We search for the strain along [100] under uniaxial stress that brings the mean nearest-neighbour distance of In3SbAsP (Pm) to 2.604 Å. The tolerance is 0.001 Å. All runs use PBEsol in VASP 6.6.1. The settings available for runs are -3.6, -2.4, -1.2 and 0 %, and no others.

The search begins with a run at -2.4 %, which gives 2.607 Å. The value so far is too high. We know that stretching a crystal usually moves its atoms apart. This points to -3.6 % as the next setting. It gives 2.604 Å. The tolerance is met, so the search ends. It took two runs in total.